Selecting from crystals of four elements by minimum direct gap

We seek, among 11 crystals of four elements, one with a minimum direct gap of 0.706 eV (tolerance 0.100 eV). Candidates are calculated one by one with LDA in VASP.

The following table lists the mean nearest-neighbour distance for each candidate, taken from earlier calculations.

\begin{tabular}{lrr}
\hline
candidate & structure & mean nearest-neighbour distance (Å) \\
\hline
ZrHf2SiO8 & Amm2 & 1.8996 \\
AlGa4InN6 & Cm & 1.9271 \\
PbSbAsO6 & P312 & 1.9412 \\
YAuS2O8 & Amm2 & 1.5778 \\
RbKSn2O3 & R-3m & 2.2933 \\
LuScAl2O6 & I-42m & 1.9132 \\
Sr2LaNbO6 & Amm2 & 2.0715 \\
SrHf2SnO6 & Amm2 & 2.0835 \\
ZnHgSeS & R3m & 2.3815 \\
Al5SbAs2P2 & I-4m2 & 2.4267 \\
Si5Ge2SnC4 & R3 & 2.0040 \\
\hline
\end{tabular}

We are guided by earlier results for crystals of four elements: where the mean nearest-neighbour distance is larger, the minimum direct gap is mostly smaller. Starting with YAuS2O8, the calculated minimum direct gap is 2.623 eV. Above target, so the next candidate has a larger mean nearest-neighbour distance. This is Si5Ge2SnC4, at 2.0040 Å, giving 0.713 eV. This is the crystal we were looking for, so the search ends here.